## Finding the biaxial strain in the (001) plane at which GeSnN2 (Ima2) reaches a wanted density

I want the biaxial strain in the (001) plane at which GeSnN2 (Ima2) has a density of 6.567 g/cm³, to within 0.010 g/cm³. To find it, I run vdW-DF-C09 calculations in SIESTA. I can only carry out calculations at -2.25, -1.5, -0.75 and 0 % and at no other setting.

At 0 % I obtain 6.414 g/cm³.
With the value too low, I use the fact that stretching a crystal usually lowers its density and pick -1.5 % next. This gives 6.567 g/cm³.
With this I have met the target of 6.567 g/cm³ after two runs.